### Searching crystals of four elements for a target effective electron mass

This search asks which of 11 crystals of four elements has an effective electron mass of 0.17 mₑ to within 0.01 mₑ. Candidates are calculated one by one with PBEsol, using the unnamed code.

The table below lists the band gap of each candidate, taken from earlier calculations.

\begin{tabular}{lrr}
\hline
candidate & structure & band gap (eV) \\
\hline
AlGa4InP6 & R3 & 1.23 \\
Na2HIO & Pnma & 3.35 \\
AlGa2Ag3O6 & C2/m & 0.97 \\
HfGe2SnO8 & I-4 & 2.38 \\
Ba2TiSnO6 & Amm2 & 2.28 \\
MgZn5Te5S & P3m1 & 0.58 \\
Ba2CdSe2F2 & P-4m2 & 1.89 \\
Mg6TeSeS4 & P3m1 & 1.16 \\
Al5InAs3P3 & Pm & 1.22 \\
Al3GaInAs5 & R3m & 0.47 \\
Li3Al2GaO6 & C2/m & 5.18 \\
\hline
\end{tabular}

Earlier results for crystals of four elements show that those with a larger band gap mostly have a larger effective electron mass. This guides the choice of candidates.

First we calculate Ba2TiSnO6 and obtain 0.42 mₑ.

This is too high, so we go to a crystal with a smaller band gap: Al3GaInAs5, whose band gap is 0.47 eV. It gives 0.06 mₑ.

From the last two results, a linear estimate suggests a band gap of about 1.02 eV. We take AlGa2Ag3O6, the nearest remaining crystal at 0.97 eV, and get 0.38 mₑ.

Linear estimation from the last two results points to a band gap of about 0.64 eV. Next is MgZn5Te5S, closest at 0.58 eV, giving 0.15 mₑ.

To sum up the search: to reach 0.17 mₑ, the wanted crystal would need a band gap somewhere between 0.58 eV and 0.97 eV. This follows from the rule we used and from the results we already have. Among the candidates not yet tried, none has a band gap in that range, so we end the search here. The best we reached was 0.15 mₑ, for MgZn5Te5S.